Calculations with PBEsol in VASP were used to determine the pressure at which Al2O3 (R-3c) attains a band gap of 6.32 eV, within 0.01 eV. Only the settings 0, 1.5, 3 and 6 GPa are accessible in the present set of runs.

At 0 GPa, the initial calculation yields 6.03 eV. 1.5 GPa was tried next, because the first run, made at the end of the range of settings, gave a value that was too low and left candidates on one side only. It gave 6.11 eV. The linear estimate from the last two runs is about 5.4 GPa. Choosing the nearest setting, 6 GPa, gives 6.32 eV. Since this result is within the tolerance, no further runs were needed. In total, the search took three runs.